Search over 13 crystals of four elements for an effective hole mass of 0.497 mₑ within 0.030 mₑ. Method: r2SCAN+D4 in VASP, one candidate per run. The geometries come from an earlier relaxation with PBE+D3(BJ).

Minimum direct gap for each candidate, from earlier calculations:

| candidate | structure | minimum direct gap (eV) |
|---|---|---|
| Li2Be2CS | P4mm | 2.6 |
| GaInSeS | Pm | 1.1 |
| Bi5SbTe5Se4 | Cm | 0.3 |
| Sb4Te4SeS | Pm | 0.5 |
| BiSbTe2S | R3m | 0.7 |
| BiSbTeSe2 | R3m | 0.6 |
| Al8Te3Se3S2 | P3m1 | 1.8 |
| In4TeSeS2 | P3m1 | 0.4 |
| ZnAl2SiO6 | P-3m1 | 1.1 |
| Ga3InTeSe3 | P3m1 | 0.8 |
| Li2Be2SeC | P4mm | 2.3 |
| Bi2Sb2Te3Se3 | Cm | 0.4 |
| GaInTeSe | P-6m2 | 0.7 |

In earlier results for crystals of four elements, minimum direct gaps and effective hole masses mostly rise together, a larger minimum direct gap going with a larger effective hole mass. This guides the choice.

For BiSbTe2S, tried first, the effective hole mass comes out at 0.135 mₑ. Below the target, so a larger minimum direct gap is needed: GaInSeS, at 1.1 eV, gives 0.313 mₑ. Too low, hence Al8Te3Se3S2, with minimum direct gap 1.8 eV, which is larger. It gives 0.334 mₑ. Too low. Next is Li2Be2SeC, whose minimum direct gap is larger (2.3 eV). Result: 0.718 mₑ. No remaining candidate lies in the required minimum direct gap window of 1.8 eV to 2.3 eV, which follows from the results and the rule that guided the search. The search therefore stops here, after four runs. Closest was Al8Te3Se3S2, at 0.334 mₑ.